# Searching crystals of space group I-4 for a wanted minimum direct gap

Goal: a minimum direct gap of 1.880 eV, within 0.100 eV, among 13 crystals of space group I-4. Method: PBEsol in Quantum ESPRESSO, applied to one candidate after another. For each candidate, earlier calculations provide the mean nearest-neighbour distance. These values are collected below.

```
candidate  mean nearest-neighbour distance (Å)
BAsO4                                     1.51
MgAg2SiS4                                 2.27
MgIn2GeN4                                 1.97
Ga2CdS4                                   2.32
HfSi4GeN8                                 1.77
AlInCu2S4                                 2.30
ZrHfGe2O8                                 1.84
Al2CdTe4                                  2.66
RbLaAu4O8                                 2.09
ZrHfTi2O8                                 1.89
AlCdSbS4                                  2.36
GaCu2BTe4                                 2.40
CaAl2S4                                   2.33
```

For crystals of space group I-4, mean nearest-neighbour distance and minimum direct gap tend to move in opposite directions. A larger mean nearest-neighbour distance mostly means a smaller minimum direct gap. This trend steers the search. Starting with ZrHfGe2O8, we obtain 4.168 eV. Too high. The next choice is GaCu2BTe4, whose mean nearest-neighbour distance is larger, at 2.40 Å. Its result is 0.944 eV. Linear estimate from the last two results: mean nearest-neighbour distance about 2.24 Å. Closest remaining candidate MgAg2SiS4 (2.27 Å) gives 1.887 eV. The target was 1.880 eV. This crystal meets it, so the search stops here.